Question: at which biaxial strain in the (100) plane does the in-plane stress of Sr2Ca2As2O (Cmm2) reach -1.21 GPa, within 0.20 GPa? We answer this with PET-OMAD-S calculations in UPET. Runs can be done at -2, -1, +1 and +2 % and nowhere else. Any answer has to come from one of these settings.

At -2 %, the first calculation gives -2.44 GPa. The last result is too low. The relevant physics is that more stretching needs more tensile stress. -1 % lies on the side this suggests. Its result is -1.17 GPa. That is close enough to -1.21 GPa. We stop after two runs. An interpolation between runs places the exact value of -1.21 GPa at about -1.03 %.